My aim is a crystal among 14 crystals that contain tin with a Young's modulus of 260.0 GPa, give or take 9.0 GPa. I run PET-MAD-S 1.6+D3(BJ) calculations in UPET for one candidate after another. For each candidate, the volume per atom from earlier calculations is listed below.

| candidate | structure | volume per atom (Å³) |
|---|---|---|
| ZrSn3Se8 | P-3m1 | 26.0 |
| SnSeS | P3m1 | 24.4 |
| SnAs2H22C16Br6F2 | P-1 | 13.7 |
| Ba2ZrSnO6 | P4/mmm | 14.4 |
| MgSn2Br6 | P-31m | 31.0 |
| Sn4SeS7 | P3m1 | 23.3 |
| ZrHf3Sn4S16 | P2/m | 23.0 |
| CsSnCl3 | cubic perovskite | 33.9 |
| Hf2TiSnS8 | Cm | 21.8 |
| Sn3N4 | Fd-3m | 13.1 |
| TiSn4Se2S8 | P3m1 | 22.8 |
| Nb2Sn3S10 | C2/m | 22.1 |
| Ge2Sn2Se7S | Cm | 24.1 |
| ZrPtSn2Se8 | P2/m | 25.2 |

For crystals that contain tin, the Young's modulus is mostly lower where the volume per atom is larger, according to earlier results. This guided my choice.

Starting with Nb2Sn3S10, I get 58.9 GPa for the Young's modulus. The value is below the target. I therefore chose Sn3N4, with its smaller volume per atom of 13.1 Å³, and got 263.8 GPa. This crystal meets the target of 260.0 GPa, and I stopped the search here.